A wanted Young's modulus sought among crystals that contain barium

To identify which of 11 crystals that contain barium reaches a Young's modulus of 189 GPa, within 8 GPa, the candidates are calculated in turn with PBE in the unnamed code. The candidates are listed below together with their formation energy, taken from earlier calculations.

| candidate | formation energy (eV/atom) |
|---|---|
| Ba3Sr (Fm-3m) | 0.004 |
| BaHfTi2O6 (P4/mmm) | -2.686 |
| Ba6GaN5 (P6_3/mcm) | -0.435 |
| Ba2ScSbO6 (Fm-3m) | -2.652 |
| BaBe3O4 (P-62c) | -2.710 |
| Ba2Cd2BiAsF2 (P2_1/m) | -1.795 |
| Ba4ZrTiSn2O12 (I4/mmm) | -2.682 |
| BaSrZrTiO6 (F-43m) | -3.185 |
| Ba2TaAlO6 (P4/mmm) | -2.945 |
| Ba2ZrNbO6 (P4/mmm) | -3.046 |
| BaCaGa4P4 (P-3m1) | -0.663 |

Among crystals that contain barium, a lower Young's modulus is mostly seen where the formation energy is higher, according to earlier results. This guides the selection.

The search starts with BaHfTi2O6, giving 160 GPa.

The value lies below the target. The next candidate, Ba2ZrNbO6, has a lower formation energy (-3.046 eV/atom) and yields 225 GPa.

A formation energy of about -2.847 eV/atom is estimated for the target by a straight line through the last two points. Ba2TaAlO6, with -2.945 eV/atom, comes nearest and yields 256 GPa.

Contrary to the rule of thumb, Ba2TaAlO6 gives a value further from the target, which shows that the formation energy is not the only factor. The search goes on. As the value is too high, BaBe3O4 is calculated next, its formation energy being higher at -2.710 eV/atom. The result is 192 GPa.

This crystal matches the target of 189 GPa, and the search is stopped.